The goal is to find the pressure at which the volume per atom of HfWCN (R3m) comes to 10.57 Å³, give or take 0.03 Å³. The tool for this is MACE-MPA-0, run in MACE 0.3.16. The calculations could be run only at 0, 5, 10 and 15 GPa.

The search begins at 0 GPa, which gives 11.05 Å³.

The result is too high. Basic physics says that pressure lowers the volume per atom. This makes 5 GPa the sensible next setting. It returns 10.86 Å³.

Right direction, not far enough. The search continues at 15 GPa, which yields 10.55 Å³.

This result is close enough to the target of 10.57 Å³. The search is over after three runs.

Between the runs, an interpolation puts exactly 10.57 Å³ at about 14.35 GPa.